A formation energy of 0.9109 eV/atom, within 0.0400 eV/atom, is the target for a search among 10 crystals of space group P3m1 that contain carbon. The calculations use rSCAN in VASP 6.6.1, one candidate after another.

The mean atomic mass of the candidates, known in advance, is listed below.

| candidate | mean atomic mass (u) |
|---|---|
| Si5Ge3PbC3 | 50 |
| NbRuCN | 55 |
| HfWCN | 97 |
| Si5Ge3SnC3 | 43 |
| NbCrCN | 43 |
| TaNbCN | 75 |
| NbWCN | 76 |
| NbMoCN | 54 |
| Si4Sn5C7 | 49 |
| WMoSiC | 80 |

The search is guided by a trend seen in earlier results for crystals of space group P3m1 that contain carbon: where the mean atomic mass is higher, the formation energy is mostly lower.

First comes WMoSiC. Its formation energy is -0.0499 eV/atom.

The value is too low. With a lower mean atomic mass of 49 u, Si4Sn5C7 is next and gives 0.9291 eV/atom.

Its result meets the target of 0.9109 eV/atom within the tolerance, and the search among the crystals ends.